# Search among crystals that contain tungsten for a crystal with a prescribed density of states near the Fermi level

To find a crystal among 9 crystals that contain tungsten with a density of states near the Fermi level of 0.41 states/eV per atom (within 0.02 states/eV per atom), candidates were calculated one after another at the r2SCAN+SOC level using the unnamed plane-wave code. The previously known mean atomic masses of the candidates are collected in the following table.

| candidate | structure | mean atomic mass (u) |
|---|---|---|
| W3Si4 | I4/mmm | 94.8 |
| WB3 | R-3m | 54.1 |
| Ti3Al2W | P4/mmm | 63.6 |
| TiAl6W | P4/mmm | 49.2 |
| HfTaWC3 | Imm2 | 96.6 |
| ZrVW2N2 | Amm2 | 89.6 |
| Ta8W | I4/mmm | 181.3 |
| WMoSi4 | P4/mmm | 65.4 |
| Nb2W2CN3 | P3m1 | 75.9 |

Earlier results for crystals that contain tungsten show that those with a higher mean atomic mass mostly have a higher density of states near the Fermi level. This guides the choice among the candidates. For the first candidate, W3Si4, the calculation gives 0.17 states/eV per atom. Being too low, this led us to a candidate with a higher mean atomic mass, namely HfTaWC3 (96.6 u), for which the calculation gives 0.33 states/eV per atom. Since the result falls short of the target, we moved to a higher mean atomic mass and calculated Ta8W (181.3 u), obtaining 1.16 states/eV per atom. The search therefore concludes without finding a suitable crystal. According to the guiding rule and the values obtained so far, the mean atomic mass of the wanted crystal should lie between 96.6 u and 181.3 u, but every untried candidate lies outside this window. The nearest value, 0.33 states/eV per atom, was found for HfTaWC3.